The question is at which strain along [001] under uniaxial stress the uniaxial stress of Al2SbAs (P-4m2) reaches 0.75 GPa, within 0.10 GPa. Calculations with PET-OMat-S in UPET 0.3.1 answer it. No runs can be made at settings other than -2.4, -1.2, +1.2 and +2.4 %.

The first setting is −1.2 %. It yields −0.73 GPa.

The current value is too low. It is known that more stretching needs more tensile stress. The next setting is chosen on that basis. The run uses +1.2 %. It gives 0.71 GPa.

The tolerance is met. The search concludes with two runs in total.